**Finding the biaxial strain in the (001) plane that gives Al5Co2NiCu2 (P4mm) the in-plane stress we want**

Our goal here is an in-plane stress of 1.194 GPa for Al5Co2NiCu2 (P4mm), within 0.100 GPa. We vary the biaxial strain in the (001) plane and calculate each setting with SevenNet-l3i5 in SevenNet. Here the calculations cover -1.5, -0.75, +0.75 and +1.5 % and no other settings.

Our first try is at −1.5 %, and it comes out at −1.607 GPa.

Right now we are too low. Here the physics helps: more stretching needs more tensile stress. That points us to −0.75 %, which gives −0.748 GPa.

A straight line through our last two results says about +0.95 %. We pick +0.75 %, the setting nearest to it, and get 0.657 GPa.

If we draw a straight line through the last two points, it reaches the target near +1.32 %. We run the closest available setting, +1.5 %, and get 1.229 GPa.

We now hit 1.194 GPa within the tolerance, which finishes the search after four runs.